# Screening films that contain oxygen for a given ionisation energy

We searched 9 films that contain oxygen for one with an ionisation energy of 6.28 eV, to within 0.20 eV. Candidates were calculated one after the other with HSE06@PBE in GPAW. Before these calculations, the structures were relaxed with a different method, LDA. Earlier calculations give the band gap of every candidate. These values are collected in the table below.

```
candidate         crystal structure                     film  band gap (eV)
Al2O3(0001)                    R-3c                    8.6 Å            6.4
Li2HfO3(100)                   C2/m                    9.3 Å            6.1
MgGeO3(11-20)                   R-3                    4.9 Å            4.5
LaYO3(010)                   P2_1/m                    7.5 Å            4.3
SiO2(001)                         –    9 Å, O at the surface            5.6
HfO2(001)                    rutile                    8.0 Å            4.8
TaAlO4(100)                   I-4m2                    7.6 Å            5.1
SrCd2Sn3O9(0001)                  –  15 Å, Sr at the surface            3.2
RbLiO(11-20)               P6_3/mmc                    6.8 Å            2.3
```

For films that contain oxygen, earlier results indicate that the ionisation energy is mostly higher where the band gap is larger. The choice of candidates follows this trend.

For the first candidate, LaYO3(010), the calculation yields an ionisation energy of 5.35 eV. Too low a value calls for a larger band gap. The next candidate is HfO2(001), at 4.8 eV, and it gives 6.39 eV. This crystal therefore meets the requirement, and no further candidates need to be calculated.